Out of 14 films with (11-20) faces, we look for one with a net spin moment per atom of 1.17 μB, within 0.05 μB, and compute the net spin moment per atom one candidate at a time with PBE in VASP. The structures we start from come out of an earlier relaxation with PBEsol, not with the method used here. We know the density of states near the Fermi level of every candidate from earlier calculations. The table shows them.

| candidate | crystal structure | film | DOS within 0.2 eV of the Fermi level (states/eV per atom) |
|---|---|---|---|
| MnNiSb2(11-20) | – | 8 Å, Ni at the surface | 0.8 |
| AlCo2Cu3(11-20) | – | 7 Å, Al at the surface | 0.8 |
| NiPd(11-20) | R-3m | 4.0 Å | 1.7 |
| TiMnSb2(11-20) | – | 8 Å, Ti at the surface | 0.8 |
| CdCoTe2(11-20) | R3m | 6.4 Å | 1.0 |
| CoCu(11-20) | – | 7 Å, Co at the surface | 1.1 |
| FeNi(11-20) | R-3m | 7.4 Å | 1.0 |
| Co2NiCu3(11-20) | – | 7 Å, Ni at the surface | 1.0 |
| ZnCoTe2(11-20) | R3m | 6.2 Å | 0.8 |
| CoNiPd(11-20) | P3m1 | 7.8 Å | 1.2 |
| FeCo(11-20) | R-3m | 7.5 Å | 1.2 |
| CoRh(11-20) | R-3m | 9.1 Å | 1.5 |
| Co3Ge2(11-20) | P-6m2 | 5.8 Å | 1.0 |
| MnPtSb2(11-20) | – | 8 Å, Pt at the surface | 0.6 |

For films with (11-20) faces, earlier results tell us something useful: when the density of states near the Fermi level is higher, the net spin moment per atom is mostly larger too. So we let the density of states near the Fermi level steer the search.

First up is ZnCoTe2(11-20). It comes out at 0.46 μB. Since we're below the target, we try CoNiPd(11-20), with its higher density of states near the Fermi level of 1.2 states/eV per atom. It gives 0.95 μB. If we draw a straight line through the last two points, the target sits near a density of states near the Fermi level of 1.4 states/eV per atom. The closest remaining candidate is CoRh(11-20), at 1.5 states/eV per atom, and it gives 1.20 μB. This crystal meets 1.17 μB, and we need to look no further.